This search looked among 14 crystals that contain hafnium for one with a formation energy of -3.7305 eV/atom, within 0.1000 eV/atom, calculating one candidate after another with LDA in VASP.

Each candidate's volume per atom, known from previous calculations, is shown in the table below.

| candidate | structure | volume per atom (Å³) |
|---|---|---|
| HfWO4 | I-4m2 | 12.0 |
| HfTiGe2 | Amm2 | 16.4 |
| KHf2BiO6 | Fm-3m | 13.3 |
| Hf2Sn2Pb3C3 | R3m | 20.4 |
| HfN | zinc blende | 14.1 |
| Hf3Ru3BiAs2 | P3 | 16.8 |
| HfSnO4 | P2_1/m | 11.1 |
| HfTaSi2 | Pmmm | 15.9 |
| Sr2HfNbO6 | P4/mmm | 13.1 |
| Hf2CN | P-3m1 | 11.6 |
| HfSe2 | P2_1/c | 21.7 |
| Hf3NbO8 | P-4m2 | 10.4 |
| Zr2HfPb3O9 | Cmmm | 13.8 |
| HfTa2Fe | P4/mmm | 16.1 |

The choice was guided by earlier results for crystals that contain hafnium, in which a larger volume per atom mostly went with a higher formation energy.

Sr2HfNbO6 came first and gave a formation energy of -3.5023 eV/atom. This was too high, so a crystal with a smaller volume per atom came next: HfWO4, whose volume per atom was 12.0 Å³. It gave -2.9030 eV/atom. Against the rule of thumb, HfWO4 took the result further from the target. The volume per atom was clearly not the only factor, and the search continued. Being too high, the result pointed to a smaller volume per atom. Hf3NbO8 (10.4 Å³) was calculated next and gave -3.6808 eV/atom. Its result matched -3.7305 eV/atom within the tolerance, which made it the crystal looked for.